To find the biaxial strain in the (10-10) plane that gives SiGe (P-6m2) a density of 3.847 g/cm³ (within 0.009 g/cm³), I ran a series of Tersoff calculations in LAMMPS 22 Jul 2025. Runs can be set up at -1.5, -0.75, 0, +0.75 and +1.5 %, but not at any setting other than these.

The first calculation is at −0.75 % and yields 3.973 g/cm³. The value so far is too high. Since stretching a crystal usually lowers its density, the next setting to try is 0 %, which gives 3.930 g/cm³.

Drawing a straight line through the last two points puts the target near +1.45 %. I used +1.5 %, the closest available setting, and got 3.846 g/cm³. This result is close enough to 3.847 g/cm³, and the search ends after three runs.